The task is to find the biaxial strain in the (0001) plane at which W4SeS7 (P3m1) has a band gap of 1.10 eV, to within 0.01 eV. I use HSE06@PBE in GPAW for the runs. Before these calculations, I relaxed the crystal structures with PBE+D3(BJ). Only the following settings can be used for a run: 0, +0.8, +1.6 and +2.4 %.

I start at 0 %, which gives 1.21 eV.

Because the first run, at the end of the range, gave a value that was too high, I could only move in one direction. I chose +1.6 % and obtained 1.11 eV.

With that, the target is met and no further runs are needed.